# Selection of crystals of space group R3m by isotopically pure lattice thermal conductivity at 300 K

Which of 12 crystals of space group R3m has an isotopically pure lattice thermal conductivity at 300 K of 9.5 W/(m K), within 1.0 W/(m K)? The isotopically pure lattice thermal conductivity at 300 K is calculated for one candidate at a time with PBEsol in the unnamed code.

The table lists the known mean atomic mass of every candidate.

```
candidate,mean atomic mass (u)
HfGe2N4,54.25
AlGa4Sb5,91.47
Ge2SiN4,32.77
Ga2In5P7,66.45
AlIn4As2P3,72.90
Al3In2As2P3,55.34
Al2In3Sb5,100.72
In7As6P,91.73
AlGa3As2P2,55.99
Zn5Te2Se3,81.90
Al7As6P,47.81
Ga7As6P,69.18
```

Earlier results for crystals of space group R3m show that those with a higher mean atomic mass mostly have a lower isotopically pure lattice thermal conductivity at 300 K, which guides the choice of candidates. Ga7As6P is taken first and gives 29.1 W/(m K). The value is too high. Al2In3Sb5 is calculated next, because its mean atomic mass of 100.72 u is higher. The result is 9.6 W/(m K). This crystal meets the criterion, and the search concludes after two runs.